At which biaxial strain in the (0001) plane does the density of MgZnO2 (R-3m) reach 5.05 g/cm³, to within 0.01 g/cm³? Calculations with CHGNet 0.3.0 in the chgnet package answer this. No setting other than -2, -1, 0, +1 and +2 % can be run.

Starting at −2 %, the value comes out at 5.24 g/cm³. The value so far is too high. Since stretching a crystal usually lowers its density, the next setting is 0 %, on the side this points to. It gives 5.11 g/cm³. A straight line through the last two runs reaches the target at about +0.9 %. The nearest available setting, +1 %, gives 5.05 g/cm³. This lies close enough to the target of 5.05 g/cm³, and the search stops after three runs.